### The work function of films that contain silicon and the closest match to a target

Which of 11 films that contain silicon has a work function of 4.775 eV, within 0.040 eV? The work function is calculated with PBEsol in the unnamed plane-wave code, one candidate at a time.

From earlier calculations, the candidates have the following values of mean nearest-neighbour distance:

```
candidate,crystal structure,film,mean nearest-neighbour distance (Å)
Ni4SiGe(010),Pmn2_1,10.0 Å,2.30
Pt2SiGe(001),P2_1,16.3 Å,2.42
Ti2TaSi3(010),–,"12 Å, Ta at the surface",2.62
ZrHfSi2(100),P2_1/c,12.2 Å,2.54
TiSi(100),Cmmm,5.4 Å,2.64
Hf13Ti2Si10(101),–,"8 Å, Ti at the surface",2.58
Ni2SiGe(100),P2_1,4.6 Å,2.33
Si3Ge4C(11-20),R3m,7.5 Å,2.22
Zr3Si(110),P4_2/n,7.7 Å,2.74
Si5C3(11-20),P3m1,6.3 Å,1.82
TiNi4Si2Ge(100),–,"9 Å, Ti at the surface",2.33
```

For films that contain silicon, earlier results link a larger mean nearest-neighbour distance to a smaller work function in most cases. The choice of the next candidate follows this trend. The search starts with Ti2TaSi3(010), which gives 3.967 eV. Since the value lies below the target, Si3Ge4C(11-20) is chosen next for its smaller mean nearest-neighbour distance of 2.22 Å. It yields 4.723 eV. To raise the result, a crystal with a smaller mean nearest-neighbour distance is taken: Si5C3(11-20) (1.82 Å). Its result is 4.747 eV. Its result meets the target of 4.775 eV within the tolerance, and the search among the crystals ends.